The question is at which share of C replaced by Ge the lattice parameter a of SiC (zinc blende) comes to 5.54 Å, within 0.06 Å. It was answered by calculations with OFR2 using VASP. Only the values 0, 25, 75 and 100 % can be sampled in the calculations.

The calculation at 0 %, the first of the series, gave 4.37 Å. With the first run placed at the end of the range and its value found to be too low, the settings on one side were excluded. The calculation at 25 % followed and gave 4.67 Å. A linear estimate from the last two runs places the target near 98 %. The run was made at 100 %, the closest setting available, and gave 5.53 Å. With this, the target was reached to within the tolerance after three runs in total.